The question is which biaxial strain in the (001) plane brings the volume per atom of Fe5Ni3Pt2 (P4/mmm) to 12.335 Å³, within 0.010 Å³. It is answered with PET-OMat-S in UPET. The data set covers -1, -0.5, 0, +0.5 and +1 % and no other settings.

At 0 %, the first run gives 12.230 Å³. The value so far is too low. Since stretching a crystal usually gives it more volume, the next run uses +1 %. It gives 12.333 Å³. The result is within the tolerance, so no further run is needed.